In this example we had 12 crystals that contain titanium and wanted to find one with a Young's modulus of 326.9 GPa, within 10.0 GPa. We calculated the Young's modulus with PET-MAD-S 1.6 in UPET 0.3.1, one candidate at a time.

Before starting, we collected the mean nearest-neighbour distance of every candidate from earlier calculations, as shown in the following table.

| candidate | mean nearest-neighbour distance (Å) |
|---|---|
| TiN (rock salt) | 2.121 |
| Ti3AlB2 (P6_3/mmc) | 2.318 |
| TiTa2MoSi8 (Pmm2) | 2.500 |
| Ti2NbRu4W (Pmmm) | 2.658 |
| ScTi5 (P-62m) | 2.902 |
| Ti2NbMoN4 (P2/m) | 2.123 |
| Ti8SeC2S (C222) | 2.163 |
| TiNbC2 (P4/mmm) | 2.209 |
| Zr2HfTiN4 (Cmme) | 2.222 |
| ZrTiTaN3 (P-3m1) | 2.187 |
| Ti3Nb2V2N7 (R3m) | 2.099 |
| Ti3W2Si3 (P6_3/mcm) | 2.540 |

Among crystals that contain titanium, a larger mean nearest-neighbour distance had mostly gone together with a lower Young's modulus in earlier results. This pattern helped us decide which candidate to try.

The search started with TiN. The calculation gave 382.4 GPa. We were above the target. Following the rule of thumb, we tried Zr2HfTiN4, whose mean nearest-neighbour distance of 2.222 Å is larger. The result was 336.6 GPa. Since this matched the target of 326.9 GPa closely enough, we had found the crystal we wanted.